Finding the pressure at which BeSe (zinc blende) reaches a chosen band gap

For BeSe (zinc blende), we look for the pressure at which the band gap comes to 2.992 eV, allowing a deviation of 0.020 eV. Each run uses r2SCAN in VASP 6.6.1. Calculations are available only at the following settings: 0, 5, 10 and 20 GPa.

Starting at 10 GPa, the calculation yields 2.888 eV. This is too low. With one point we cannot tell which way to go, so a second run is made at 20 GPa. It gives 2.678 eV.

Fitting a straight line to the last two results puts the target at roughly 5.0 GPa. Running at 5 GPa, the nearest setting, gives 3.004 eV. That value lies close enough to the target of 2.992 eV, and the search stops after three runs.